The aim is to find, among 9 crystals of space group Cmc2_1 that contain oxygen, one with a minimum direct gap of 5.67 eV within 0.08 eV. Candidates are calculated one by one using PBE in Quantum ESPRESSO. Structural relaxation was carried out separately, using PBEsol, before the properties were calculated.

The table below gives the known mean atomic mass of every candidate.

```json
[
  {"candidate": "Ge2N2O", "mean atomic mass (u)": 37.85},
  {"candidate": "K2SiO3", "mean atomic mass (u)": 25.71},
  {"candidate": "Na2SiO3", "mean atomic mass (u)": 20.34},
  {"candidate": "LaTaO4", "mean atomic mass (u)": 63.98},
  {"candidate": "Li2SiO3", "mean atomic mass (u)": 14.99},
  {"candidate": "Si2N2O", "mean atomic mass (u)": 20.04},
  {"candidate": "Y3GaO6", "mean atomic mass (u)": 43.24},
  {"candidate": "Ti2N2O", "mean atomic mass (u)": 27.95},
  {"candidate": "ScTaO4", "mean atomic mass (u)": 48.32}
]
```

Earlier results for crystals of space group Cmc2_1 that contain oxygen show that those with a higher mean atomic mass mostly have a smaller minimum direct gap, and this guides the choice of the next candidate.

First, Y3GaO6 is calculated, giving 4.01 eV. The result lies below the target. We therefore move to a lower mean atomic mass and try Li2SiO3 (14.99 u), which gives 5.64 eV. The value is close enough to 5.67 eV, so this is the crystal required.